The task: find one of 10 crystals of the NiAs type whose density is 3.8 g/cm³, within 0.2 g/cm³. We calculate candidates one by one with PBEsol in Quantum ESPRESSO 7.5. The table gives the known mean atomic mass of each candidate.

```
candidate  mean atomic mass (u)
GeSn                      95.67
CuIr                     127.88
SiSn                      73.40
CuSn                      91.13
TiGe                      60.25
TiSi                      37.98
BP                        20.89
RhTe                     115.25
MoP                       63.46
TiSb                      84.81
```

Earlier results for crystals of the NiAs type show that those with a higher mean atomic mass mostly have a higher density. We use this to guide the choice.

The search begins with SiSn, at a density of 5.6 g/cm³.

Above the target. Next comes TiGe, with a lower mean atomic mass of 60.25 u. It gives 5.8 g/cm³.

The result for TiGe moves away from the target. This goes against the rule of thumb. So the mean atomic mass is not all that counts. The search goes on. We need a lower value, so we move to a lower mean atomic mass. TiSi has 37.98 u and gives 3.8 g/cm³.

This crystal fits the target of 3.8 g/cm³. We end the search here.